For GaInSe2 (P3m1), the aim is a band gap of 1.032 eV, within 0.020 eV. The question is what strain along [11-20] under uniaxial stress gets there, and HSE06@PBE calculations in GPAW answer it. Before these calculations, the crystal structures had been relaxed with rev-vdW-DF2. The calculations can only be run at a fixed set of settings: -3, -1.5, 0, +1.5 and +3 %.

Starting at 0 %, the calculation gives 0.966 eV. Since the result falls short and one run cannot tell the direction, another run at -1.5 % is made. The result is 1.079 eV. The search ends without a match. The settings -1.5 % and 0 % are neighbours, and the target of 1.032 eV lies between their results, yet neither comes within the tolerance. The closer of the two is -1.5 %, with 1.079 eV, and a straight line between the two results reaches the target at about -0.9 %.